Calculations with rigid-ion Morse, run in LAMMPS 22 Jul 2025, are used to locate the strain along [100] under uniaxial stress at which the transverse strain of SiGeO4 (Cmmm) comes to 0.57 %, with a tolerance of 0.05 %. Calculations are available at -2, -1, +1 and +2 % and at no other settings.

A first calculation is made at +2 % and returns -0.49 %. With the current result too low, the next step follows from the fact that a crystal that is stretched in one direction usually shrinks across it. That step is -1 %, and its value is 0.26 %. A straight line through the last two runs reaches the target at about -2.2 %. The nearest available setting is -2 %, which gives 0.55 %. This lies within the tolerance of the target, and the search ends after three runs.